**Picking a crystal from films with (110) faces by its electron affinity**

This search aims to find which of 10 films with (110) faces reaches an electron affinity of 4.251 eV, to within 0.080 eV. The calculations use PBEsol in CP2K, one crystal after another.

Each candidate's band gap has been calculated before, and those values are collected below.

\begin{tabular}{lrrr}
\hline
candidate & crystal structure & film & band gap (eV) \\
\hline
SrC2(110) & I4/mmm & 5.8 Å & 1.750 \\
Li3Cu2I5(110) & – & 10 Å, Cu at the surface & 1.341 \\
ZnO(110) & P4\_2/mnm & 17.6 Å & 0.829 \\
Ga5As3P2(110) & – & 10 Å, P at the surface & 0.673 \\
Ga5Sb2As3(110) & – & 10 Å, Sb at the surface & 0.232 \\
CsKCl2(110) & – & 9 Å, Cs at the surface & 3.983 \\
Li3Sb(110) & Fm-3m & 9.2 Å & 0.937 \\
Ta2O5(110) & Cmmm & 7.4 Å & 2.708 \\
InSb(110) & – & 9 Å, Sb at the surface & 0.662 \\
LiAsSe2(110) & C2/m & 16.3 Å & 0.227 \\
\hline
\end{tabular}

Among films with (110) faces, the band gap and the electron affinity tend to move in opposite directions in earlier results, so a larger band gap points to a smaller electron affinity. This helps decide where to look.

1. First in line is Ga5As3P2(110), with a calculated electron affinity of 4.474 eV.
2. The value lies above the target. A larger band gap is needed, and ZnO(110), with 0.829 eV, gives 5.255 eV.
3. With ZnO(110), the value went the wrong way, which shows that the band gap is not the only thing that matters. Even so, the search carries on. Since the value is above the target, the search moves to a crystal with a larger band gap, namely Li3Cu2I5(110) (1.341 eV), which gives 4.286 eV.

This is within the tolerance of the target value, so this crystal is the answer.